## Searching over the strain along [010] under uniaxial stress for a wanted volume per atom in GaInAs2 (Cm)

The aim is to find the strain along [010] under uniaxial stress at which GaInAs2 (Cm) has a volume per atom of 25.556 Å³, to within 0.010 Å³. The runs use PBEsol in GPAW 26.7.0. Calculations can be done at 0, +0.8, +1.6 and +2.4 % and at no other setting.

The search begins at 0 %, with a result of 25.467 Å³. The value so far is too low. Since stretching a crystal usually gives it more volume, the next setting to try is +1.6 %. It gives 25.636 Å³.

A linear estimate from the last two points puts the target near +0.84 %. We run the closest available setting, +0.8 %, and get 25.550 Å³. Good enough. The search is finished.